**Tuning the band gap of Na2Zn2SeC (P4mm) by strain along [001] under uniaxial stress**

The aim was to find the strain along [001] under uniaxial stress at which Na2Zn2SeC (P4mm) attained a band gap of 0.449 eV within 0.007 eV. Calculations were performed with PBEsol in VASP 6.6.1. Only the settings -2.4, -1.2, 0, +1.2 and +2.4 % were available for the calculations.

At -1.2 %, the initial run resulted in 0.556 eV. With the value above the target and only one run available, the direction was unknown. A second run at 0 % gave 0.520 eV. A linear estimate from the last two runs placed the target near +2.4 %. The run at +2.4 %, the closest available setting, yielded 0.451 eV. This value fell within the tolerance, so the search was concluded after three runs.